The aim is to find, by calculation with PBEsol in Quantum ESPRESSO, the pressure for which the lattice parameter c of Hf3Pt (P6_3/mmc) equals 4.92 Å within 0.01 Å. Calculations are available at 0, 2.5, 5 and 10 GPa and at no other settings.

Starting at 0 GPa gives a value of 5.05 Å. With the current result too high, the next step follows from the fact that pressure usually shortens the lattice parameters. That step is 2.5 GPa, and its value is 5.01 Å. A linear estimate from the last two results puts the target near 8.1 GPa. The closest setting that can be used is 10 GPa, where the result is 4.92 Å. This meets the target: at 10 GPa, the value is 4.92 Å, after three runs in total.